The aim is to find, among 11 crystals of space group Amm2, one with an effective electron mass of 0.70 mₑ, within 0.02 mₑ. Candidates are calculated one at a time with r2SCAN in VASP. From earlier calculations, the minimum direct gap is known for every candidate:

```
candidate	minimum direct gap (eV)
PbP2H5CI3	1.6
ZrHf3O8	5.1
ZrSiGe2O6	3.5
MgCd3Te4	1.5
MgZn2CdO4	1.2
SrTiO3	2.7
Y2AlIn3N6	1.2
TaTlF8	2.7
ZrSiPb2O6	2.8
ZrSiSn2O6	2.4
Sr2HfPbO6	1.8
```

For crystals of space group Amm2, earlier results indicate that the effective electron mass is mostly larger where the minimum direct gap is larger, which informs the choice of candidate. Starting with ZrSiSn2O6, the effective electron mass comes out as 0.34 mₑ. ZrHf3O8 follows, as its minimum direct gap of 5.1 eV is larger and the last result was too low. The result is 0.95 mₑ. Too high. Next comes ZrSiGe2O6, whose minimum direct gap is smaller at 3.5 eV, and it gives 0.48 mₑ. Across three runs, the search did not find the wanted crystal. Going by the results and the guiding rule, its minimum direct gap ought to be between 3.5 eV and 5.1 eV. None of the untried candidates is in that range. The closest result came from ZrSiGe2O6, at 0.48 mₑ.